Goal: the share of B replaced by Al that brings the band gap of BN (P-6m2) to 2.9 eV, within 0.1 eV. Each run is a calculation with rVV10 in Quantum ESPRESSO 7.5. The calculations can be set up at 0, 16.7, 50, 83.3 and 100 %, and at no other settings.

The run at 16.7 % comes out at 3.8 eV. The result lies above the target, and the direction is not yet known. A run at 83.3 % gives 2.1 eV. A linear estimate from the last two points puts the target near 52 %. I run at 50 %, the closest setting, and get 2.9 eV. The result is within the tolerance, so no further runs are needed. The search took three runs in total.